Finding the strain along [010] under uniaxial stress that gives WMoN2 (C2/m) a chosen density

Our target is a density of 12.674 g/cm³ for WMoN2 (C2/m), within 0.006 g/cm³. We vary the strain along [010] under uniaxial stress and calculate each setting with PBE in Quantum ESPRESSO 7.5. We restrict the search to -1, -0.5, 0, +0.5 and +1 %, since these are the only settings at which a run is possible.

We start with 0 % and obtain 12.613 g/cm³. The value so far is too low. Since stretching a crystal usually lowers its density, we move to -0.5 %, which gives 12.643 g/cm³. If we draw a straight line through the last two results, it hits the target near -1.02 %. At -1 %, the nearest setting, we obtain 12.677 g/cm³. With this value inside the tolerance, the search is complete after three runs.